The aim is to find, among 15 crystals that contain gallium, one with a band gap of 0.937 eV, within 0.060 eV. Candidates are calculated one after the other with WC in SIESTA 5.4.2. All calculations start from structures relaxed earlier with r2SCAN.

Candidates, with their mean atomic mass as already known:

| candidate | mean atomic mass (u) |
|---|---|
| AlGaInAs3 (Imm2) | 72.7 |
| V4GaS8 (F-43m) | 40.8 |
| GaIn3P4 (R3m) | 67.3 |
| AlGa2SbAs2 (Imm2) | 73.0 |
| GaInS3 (P6_3/mmc) | 56.1 |
| ScGaO3 (R-3c) | 32.5 |
| Sc3Ga2InN6 (C2) | 39.4 |
| AlGaCu2O4 (Imm2) | 36.0 |
| YAlGaN3 (Imm2) | 37.9 |
| Al2GaIn2P5 (R3m) | 50.8 |
| GaInTe3 (P6_3/mmc) | 113.5 |
| Ga3AsN2 (R3) | 52.0 |
| GaInSe3 (P6_3/mmc) | 84.3 |
| Ga4AsN3 (P-43m) | 49.5 |
| GaCuO2 (P6_3/mmc) | 41.3 |

Previous results on crystals that contain gallium indicate that the band gap is mostly smaller when the mean atomic mass is higher. This trend directs the search. Run 1: ScGaO3, with a band gap of 3.224 eV. Too high. A crystal with a higher mean atomic mass is chosen, GaInSe3 (84.3 u), and gives 0.000 eV. Fitting a straight line to the last two points places the target near a mean atomic mass of 69.2 u. GaIn3P4, with 67.3 u, is nearest among those left and yields 0.528 eV. The last two results define a straight line that reaches the target at a mean atomic mass of about 54.1 u. The next candidate, GaInS3 (56.1 u), gives 0.000 eV. With GaInS3, the value moved away from the target instead of toward it. The mean atomic mass is only a rough guide. The search proceeds. Since the value is below the target, the search moves to a lower mean atomic mass. AlGaCu2O4, at 36.0 u, yields 1.467 eV. A straight line through the two latest results gives a mean atomic mass of about 43.3 u. GaCuO2 comes nearest with 41.3 u, and its result is 0.952 eV. The search ends with this crystal.